The volume per atom of crystals that contain oxygen: a search for a target value

Among 15 crystals that contain oxygen, we look for a volume per atom of 13.53 Å³. Anything within 0.20 Å³ will do. The volume per atom comes from PBE+U calculations in VASP, done for one candidate after another.

Each candidate's mean atomic mass is known in advance. The table gives it:

| candidate | mean atomic mass (u) |
|---|---|
| LiVGaO4 (C2/c) | 27.4 |
| Na4VFe3O8 (C2/m) | 27.4 |
| Ca2VNiO6 (Fm-3m) | 28.6 |
| V2CdO4 (I4_1/a) | 39.8 |
| Na2Nb4Fe2O13 (C2/m) | 35.1 |
| Ni2AsO5 (I4_1/amd) | 34.0 |
| SrV2CrO7 (Pmmn) | 32.1 |
| Mn3CdRu4O12 (Im-3) | 43.7 |
| Mg3NiP2O9 (C2/m) | 22.5 |
| Sr4MgV3O12 (P1) | 36.0 |
| V3CoHgO10 (C2/m) | 38.2 |
| BaTa2Cr2O9 (Cmc2_1) | 53.4 |
| CsMnOF3 (Pbam) | 43.5 |
| Al3Co5O9F (Pm) | 29.9 |
| CrCdGeO4 (Pnma) | 43.0 |

In earlier results for crystals that contain oxygen, mean atomic mass and volume per atom mostly rise together. So we pick candidates by their mean atomic mass.

We start with CsMnOF3. The result is 17.60 Å³. Since the value exceeds the target, the next candidate should have a lower mean atomic mass. This is Na4VFe3O8, at 27.4 u, which yields 11.00 Å³. Fit a straight line to the last two points. The target falls at a mean atomic mass of roughly 33.6 u. We pick Ni2AsO5 (34.0 u), the nearest one left. We get 11.88 Å³. To bring the value up, the next candidate has a higher mean atomic mass: V2CdO4 (39.8 u). The result is 12.42 Å³. With the result below the target, the search moved to CrCdGeO4, whose mean atomic mass is higher at 43.0 u, and obtained 13.57 Å³. That is our crystal. In total we made five runs.